For SiC (R3m), the mean nearest-neighbour distance depends on the biaxial strain in the (0001) plane. The search seeks a mean nearest-neighbour distance of 1.8807 Å, within 0.0010 Å. The calculations use UPET 0.3.1 with PET-OMat-S. Runs can be made at -1, -0.5, 0, +0.5 and +1 % only.

The first run is made at +0.5 %. The result is 1.8996 Å. The last result was too high. In general, stretching a crystal usually moves its atoms apart. This led to -0.5 % as the next setting, with a result of 1.8873 Å. By a linear estimate, the target lies at about -1.04 %. The run is made at -1 %, the nearest possible setting. It yields 1.8801 Å. This is close enough to the target. The search took three runs in all.

A full list of the runs follows. The table keeps the order in which they were made.

| strain (%) | mean nearest-neighbour distance (Å) |
|---|---|
| 0.5 | 1.8996 |
| -0.5 | 1.8873 |
| -1 | 1.8801 |